A search was made among 11 crystals of space group P-43m for a minimum optical phonon frequency of 36.9 cm⁻¹, within 3.0 cm⁻¹, with each candidate calculated in turn using WC in SIESTA. For each candidate, the volume per atom obtained in earlier calculations is listed in the table that follows.

```
candidate,volume per atom (Å³)
VCu3S4,18.958
AlIn3Sb4,33.645
Ta4GeC3,15.990
Hg3PbTe4,36.627
Si3Bi4,31.071
Si4GeC3,12.828
Nb4GeC3,16.161
VCu3Se4,20.961
Zn3PbTe4,32.048
AlIn3P4,24.452
VCu3Te4,24.229
```

Among crystals of space group P-43m, a larger volume per atom had been found mostly to go with a lower minimum optical phonon frequency in earlier results. The search made use of this trend.

AlIn3P4 was calculated first, and its minimum optical phonon frequency was found to be 63.5 cm⁻¹. To lower the result, a candidate with a larger volume per atom was selected, namely Zn3PbTe4 (32.048 Å³). It gave 30.3 cm⁻¹. A straight line through the last two results put the target at a volume per atom of about 30.538 Å³. Of the candidates left, Si3Bi4 came nearest, at 31.071 Å³, and it gave 37.9 cm⁻¹. The value agreed with the target of 36.9 cm⁻¹, so this crystal was taken as the one sought.